Using PET-OMAD-S in UPET 0.3.1, we calculate the volume per atom of 11 crystals that contain germanium one at a time until one reaches 23.82 Å³, within 0.70 Å³.

Each candidate's mean atomic mass is known already. These values are listed below.

```
candidate   structure  mean atomic mass (u)
Si3GeC4         P-43m                  25.6
K2GeSnSb2        P3m1                  85.5
ZrSi4GeN8        C2/m                  27.7
SiGe7              R3                  67.1
Ge3SnC4          R-3m                  48.1
Si2GeC5            Cm                  23.6
TiNiGe           Pnma                  59.7
GeSn             Iba2                  95.7
Ge4SeS3          R-3m                  58.2
SiGe10Sn4C         Pm                  77.6
GaRu3Ge2        P-6m2                  86.4
```

Earlier results for crystals that contain germanium show that those with a higher mean atomic mass mostly have a larger volume per atom, and we use this to guide the choice of the next candidate.

1. For the first candidate, ZrSi4GeN8, the calculation gives 9.49 Å³.
2. The result is too low, so we pick SiGe10Sn4C, which has a higher mean atomic mass of 77.6 u. Its calculation gives 23.53 Å³.

This is the crystal we were looking for, so the search ends here after two runs.